Na3ClO (Pm-3m): finding the right biaxial strain in the (001) plane for a target minimum direct gap

At which biaxial strain in the (001) plane does the minimum direct gap of Na3ClO (Pm-3m) come to 2.122 eV, give or take 0.010 eV? We answer this with LDA runs in VASP. The available settings are limited to -2, -1, 0, +1 and +2 %, and the answer must be sought among these.

We started at -2 % and got 2.234 eV. Since the first run already used an extreme setting and its value was too high, the search can only move one way. 0 % is next and gives 2.162 eV.

From a straight line through the two latest results, the target should be near +1.1 %. At +1 %, the closest option, the result is 2.097 eV. Between 0 % and +1 %, which sit next to each other among the available settings, the result passes through 2.122 eV, but neither run lands within the tolerance. We keep +1 % as the closest, at 2.097 eV. Drawing a straight line between the two gives about +0.6 % for the target.